Among 13 aluminium-doped crystals, we look for a substitution energy of -0.942 eV within 0.200 eV, running PBE calculations in VASP for one candidate at a time. The following table collects the change in volume per atom of the candidates from earlier calculations.

| candidate | crystal structure | defect | change in volume (%) |
|---|---|---|---|
| CoSi | P2_13 | Al-doped, cell of 32 atoms | 0.7 |
| VSiC2 | P3m1 | Al-doped, cell of 36 atoms | 0.7 |
| FeCoNi | I4mm | Al-doped, cell of 27 atoms | 0.1 |
| MgZnCd2Se4 | I-4 | Al-doped, cell of 32 atoms | 0.4 |
| Si | I-43m | Al-doped, cell of 46 atoms | 0.7 |
| Mg4SiSnO8 | F-43m | Al-doped, cell of 28 atoms | 0.5 |
| CuAsS | Pnma | Al-doped, cell of 24 atoms | -0.5 |
| LaRuSi | P4/nmm | Al-doped, cell of 24 atoms | 1.1 |
| MgZn3O4 | P3m1 | Al-doped, cell of 32 atoms | -0.2 |
| VN | NiAs type | Al-doped, cell of 36 atoms | 0.4 |
| Zn2CdO3 | P3m1 | Al-doped, cell of 24 atoms | -3.6 |
| Mg2SnPCl3 | P4/mmm | Al-doped, cell of 28 atoms | -3.8 |
| WSiC2 | P3m1 | Al-doped, cell of 32 atoms | 1.0 |

The choice follows a trend from earlier results for aluminium-doped crystals: where the change in volume per atom is larger, the substitution energy is mostly higher. First we calculate Al-doped CoSi and obtain 0.105 eV. The result is too high, so we move to a crystal with a smaller change in volume per atom: Al-doped MgZn3O4, with -0.2 %. It gives -2.651 eV. The last value lies below the target, so the next candidate needs a larger change in volume per atom. We choose Al-doped Mg4SiSnO8 (0.5 %), which gives 1.028 eV. A linear estimate from the last two results suggests a change in volume per atom of roughly 0.1 %. The closest remaining candidate is Al-doped FeCoNi, with 0.1 %, whose calculation yielded -1.020 eV. The result identifies this crystal as the one sought, which completes the search.